The aim is to find the pressure at which Be (hcp) has a c-axis phonon-limited resistivity at 300 K of 3.4 μΩ cm, within 0.1 μΩ cm. Method: PBEsol in the unnamed plane-wave code. Calculations can be done at 0, 2.5, 5 and 10 GPa and at no other setting.

The search starts at 0 GPa, with a result of 4.3 μΩ cm. Starting at the extreme setting left a value that is too high. Every remaining setting lies on one side. The next run uses 5 GPa and gives 3.8 μΩ cm. A straight line through the two latest runs points to about 9.0 GPa. The run at 10 GPa, closest to it, gives 3.4 μΩ cm. This meets the target of 3.4 μΩ cm within the tolerance, and the search ends after three runs.